### Finding the biaxial strain in the (001) plane at which Al4NiRu (I4/mmm) reaches a set density

Using PBEsol in VASP, runs at several settings of biaxial strain in the (001) plane are made until the density of Al4NiRu (I4/mmm) lies within 0.01 g/cm³ of 4.72 g/cm³. At settings other than -1.5, -1, -0.5 and 0 %, no runs are possible.

To begin, -1.5 % is tried, giving 4.78 g/cm³. The value so far is too high. Since stretching a crystal usually lowers its density, the next setting is -0.5 %, which gives 4.71 g/cm³. Here the result meets the target of 4.72 g/cm³ within the tolerance, and the search is finished.